At which pressure does the mean nearest-neighbour distance of KLiTa2O6 (R32) reach 2.051 Å, within 0.002 Å? Calculations with PBEsol in VASP 6.6.1 answer this. Results can be obtained at 0, 2, 4 and 8 GPa only.

A first calculation at 0 GPa yields 2.074 Å. So far the value is too high. It is known that pressure usually brings the atoms closer together. This points to 4 GPa as the next setting. The result is 2.051 Å. This is within the tolerance of the target. The search ends with two runs in total.